# Target density of Y3Pd4 (R-3): scan in strain along [0001] under uniaxial stress

Target: density of Y3Pd4 (R-3) equal to 7.896 g/cm³ (tolerance 0.005 g/cm³). Varied: strain along [0001] under uniaxial stress. Method: r2SCAN, VASP. Runs exist for 0, +1.5, +3 and +4.5 % only. Other settings are not covered.

Starting value: 7.963 g/cm³ at 0 %. The current value is too high. Since stretching a crystal usually lowers its density, the next setting is +3 %, which gives 7.895 g/cm³. The result matches 7.896 g/cm³ within the tolerance. The search ends after two runs. Interpolating between the calculated points gives about +2.96 % for exactly 7.896 g/cm³.